# SiC (wurtzite): matching a target lattice parameter c by adjusting the share of Si replaced by Au

This search asks which share of Si replaced by Au gives SiC (wurtzite) a lattice parameter c of 5.1045 Å, within 0.0030 Å. The calculations are done with r2SCAN in the unnamed code. Runs can be done at 0, 2.78, 4.17 and 6.25 %, but not at any setting in between or beyond.

At 2.78 %, the first result is 5.0733 Å. We are below the target, and with only one run we cannot say which way to go. Trying 4.17 % gives 5.0849 Å. From a straight line through the two latest results, the target should be reached at about 6.5 %. Running at 6.25 %, the nearest option, gives 5.1037 Å. This result is close enough, so no further runs are needed.

The following table gathers the runs above, listed in the sequence in which they were performed.

| share replaced (%) | c (Å) |
|---|---|
| 2.78 | 5.0733 |
| 4.17 | 5.0849 |
| 6.25 | 5.1037 |